Sought here is the biaxial strain in the (010) plane at which TiTaNb2O8 (Pm) attains a density of 6.071 g/cm³, within 0.020 g/cm³, as calculated with PBE in VASP 6.6.1. Runs are restricted to 0, +1.2, +2.4 and +3.6 %, and no intermediate settings can be computed.

At 0 %, the first run gives 6.395 g/cm³. Because stretching a crystal usually lowers its density, a value that is too high calls for a move toward +2.4 %. The run there gives 6.203 g/cm³. A straight line through the last two runs reaches the target at about +4.1 %. The nearest available setting is +3.6 %, which gives 6.082 g/cm³. Since the result falls within the tolerance of the target, the search ends.